The question here is at which pressure the lattice parameter a of Mg2Si (antifluorite) reaches 6.18 Å, within 0.01 Å. I answered it with PBEsol calculations in GPAW. I should say that runs are possible at 0, 1.5, 3, 4.5 and 6 GPa and at nothing in between.

The first run was at 6 GPa, with a result of 6.14 Å. Up to now the value is too low. It is known that pressure usually shortens the lattice parameters. Following that, the search moves on to 4.5 GPa, where the result is 6.18 Å. That meets the target within the tolerance, so there was no need to go further. In all, the search used two runs.